**Screening films with (11-20) faces by surface energy**

The task is to find which of 13 films with (11-20) faces has a surface energy of 2.4 J/m², within 0.1 J/m². We calculate the surface energy for one candidate at a time with PBEsol in the unnamed plane-wave code. We start from the mean nearest-neighbour distance of each candidate, which earlier calculations provide. The table shows the values.

```
candidate          crystal structure    film  mean nearest-neighbour distance (Å)
In2AgAuO4(11-20)               P-6m2   4.9 Å                               2.0326
Ga2InB2Sb5(11-20)                R3m   6.1 Å                               2.3387
GaIn3N4(11-20)                   R3m   5.2 Å                               2.0090
Ga2AsN(11-20)                   P3m1   9.0 Å                               2.0936
Si6GeC(11-20)                    R3m   9.2 Å                               2.1709
TiV2C2(11-20)                   R-3m   8.8 Å                               1.9677
In2TlP3(11-20)                  P3m1   8.4 Å                               2.5336
Sc3InN4(11-20)                  R-3m   6.4 Å                               2.0839
BeCdHgSe3(11-20)                P3m1   8.1 Å                               2.3969
Y4InAgHg2(11-20)                R-3m   7.8 Å                               3.0945
GaInBiAs(11-20)                  R3m  13.2 Å                               2.5617
LiTiO2(11-20)                   R-3m   8.6 Å                               1.9576
Al2CuAg(11-20)                 P-6m2   7.1 Å                               2.5157
```

Among films with (11-20) faces, a larger mean nearest-neighbour distance mostly goes with a lower surface energy, according to earlier results. That helps us decide which candidate to try. We start with Si6GeC(11-20), which gives 1.3 J/m². We are below the target. The next crystal, TiV2C2(11-20), has a smaller mean nearest-neighbour distance (1.9677 Å) and gives 3.6 J/m². Drawing a straight line through the last two points, we expect the target near a mean nearest-neighbour distance of 2.0737 Å. We pick Sc3InN4(11-20) (2.0839 Å), the nearest remaining, and get 2.4 J/m². Its value is close enough to 2.4 J/m², which makes it the crystal we wanted. The search took three runs.